Finding a given band gap among crystals that contain nitrogen

Task: find which of 11 crystals that contain nitrogen has a band gap of 2.736 eV, within 0.200 eV. Band gap calculated one candidate at a time with HSEsol in VASP 6.6.1. Geometry from a prior relaxation with r2SCAN. Known mean atomic mass for all candidates:

| candidate | structure | mean atomic mass (u) |
|---|---|---|
| YAl2N3 | C2/c | 31 |
| InN | wurtzite | 64 |
| Ga2In4As3N3 | P3m1 | 72 |
| YGa2N3 | C2/c | 45 |
| GaIn5As5N | P3m1 | 86 |
| YIn2N3 | C2/c | 60 |
| Y3Sc2In3N8 | Cm | 51 |
| AlIn3N4 | P-43m | 53 |
| ScAl2GaN4 | Pm | 28 |
| ScAlBN3 | P3m1 | 21 |
| Y3Sc2Al3N8 | Cm | 34 |

The choice of candidates relies on earlier results for crystals that contain nitrogen, in which a higher mean atomic mass has mostly come with a smaller band gap.

The first candidate, Ga2In4As3N3, gives 0.000 eV.

Below target, so lower mean atomic mass next: Y3Sc2Al3N8, mean atomic mass 34 u, gives 2.313 eV.

A line through the last two points gives mean atomic mass near 27 u. ScAl2GaN4, at 28 u, is nearest. Result 4.478 eV.

Estimate by straight line: mean atomic mass ≈ 33 u. Next YAl2N3 (31 u): 2.604 eV.

This is the crystal sought. Search closed.